### A target band gap among crystals that contain aluminium

The question here is which of 9 crystals that contain aluminium has a band gap of 3.317 eV, within 0.100 eV. We calculate the band gap for one candidate at a time, using LDA in VASP. We start from the known mean atomic mass of each candidate, listed here.

| candidate | structure | mean atomic mass (u) |
|---|---|---|
| ScAl2GaN4 | Pm | 28.08 |
| GaAlSb2 | P-4m2 | 85.06 |
| Al2CuRu | P4/mmm | 54.64 |
| Hf2Al3Ir | R-3m | 105.02 |
| Zn2AlAgO4 | I-42m | 41.20 |
| LiAlC2O6 | R-3 | 15.39 |
| Al4CuW | I4/mmm | 59.22 |
| AlP | zinc blende | 28.98 |
| Al3Ga2Sb5 | R3m | 82.92 |

In crystals that contain aluminium, as earlier results show, the band gap mostly decreases as the mean atomic mass becomes higher. This served as our guide in the search.

First we calculate GaAlSb2 and obtain 0.405 eV. The result is below the target. We therefore pick AlP, whose mean atomic mass is lower at 28.98 u, and obtain 1.426 eV. To bring the value up, we take LiAlC2O6, which has a lower mean atomic mass (15.39 u). This gives 4.585 eV. The next candidate is chosen with a straight line through the last two results, which meets the target at a mean atomic mass of about 20.84 u. This is closest to ScAl2GaN4 (28.08 u), which gives 3.350 eV. This crystal is the one the search was after. Finding it took four runs in total.